# Screening crystals that contain strontium by transverse speed of sound

Among 13 crystals that contain strontium, we want one whose transverse speed of sound is 2.154 km/s, within 0.100 km/s. The transverse speed of sound is calculated for each candidate in turn, with MACE-MPA-0 in MACE 0.3.16. For reference, the known values of mean atomic mass are:

```
candidate              mean atomic mass (u)
BaSrGe2O6 (Fm-3m)                        47
Sr2ZrSnO6 (Fm-3m)                        48
SrVNiAs2 (I-4m2)                         69
SrCuGe3 (Fmm2)                           74
BaSrZrSnO6 (P4_2/mmc)                    53
SrMnPb2 (I4/mmm)                        139
SrTi2PbO6 (Amm2)                         49
SrZn2AsP (P3m1)                          65
Sr2TiRuO6 (P4/mbm)                       42
Ba2SrRuO6 (R-3)                          56
BaSrZrRuO6 (Pmmm)                        51
BaSrGe2O6 (P4/mmm)                       47
SrAg4PbO4 (C2)                           79
```

The choice is guided by earlier results for crystals that contain strontium, where a higher mean atomic mass usually came with a lower transverse speed of sound. Starting with BaSrGe2O6 (P4/mmm), we get a transverse speed of sound of 4.106 km/s. Above target, so on to SrAg4PbO4, where the mean atomic mass is higher (79 u). It gives 1.269 km/s. A linear estimate from the last two points lands at about 69 u for mean atomic mass. The closest remaining candidate is SrVNiAs2 (69 u), which gives 2.188 km/s. That matches the target of 2.154 km/s, and the search ends with this crystal.